Search over strain along [010] under uniaxial stress for the minimum direct gap of Si5Ge (Pmma)

The aim was a minimum direct gap of 0.310 eV for Si5Ge (Pmma), with a tolerance of 0.010 eV, reached by varying the strain along [010] under uniaxial stress. All runs were done in SIESTA at the WC level. The geometries used here came from an earlier relaxation with r2SCAN. Runs were available for -2.4, -1.6, -0.8 and 0 %, and only for these.

A first run was made at -1.6 %. It gave 0.414 eV. Since the result was too high and a single run gave no direction, a second run followed at -0.8 %. The result was 0.508 eV.

The straight line through the last two points crossed the target at about -2.49 %. At -2.4 %, the nearest setting, the result was 0.313 eV. This was within the tolerance, and the search ended after three runs.